Question: at which thickness of a film with (101) faces does the electron affinity of HfO2 (P4_2/nmc) reach 2.59 eV, within 0.01 eV? Calculations with PBEsol in the unnamed plane-wave code are used to answer it. Runs are available only at 5.8, 8.8, 11.7 and 14.6 Å.

Starting at 11.7 Å yields 2.62 eV. Too high. With only one point the direction is unclear, so 8.8 Å was tried next, giving 2.59 eV. The result meets the target (2.59 eV) within tolerance. Search complete.